## Biaxial strain in the (001) plane needed for a chosen in-plane stress in HgPBr (Cm)

The question is which biaxial strain in the (001) plane gives HgPBr (Cm) an in-plane stress of -0.71 GPa, within 0.10 GPa. It was answered by calculations with PBE+D3(BJ) in VASP 6.6.1. Calculations are available only at the following settings: -1.5, -0.75, +0.75 and +1.5 %.

A first calculation at -1.5 % yields -1.59 GPa. The value so far is too low. Since more stretching needs more tensile stress, the next setting to try is +0.75 %, which gives 0.67 GPa. From the last two runs, a linear estimate places the target at about -0.62 %. At -0.75 %, the closest available setting, the result is -0.76 GPa. This is within the tolerance of the target, so the search stops here after three runs.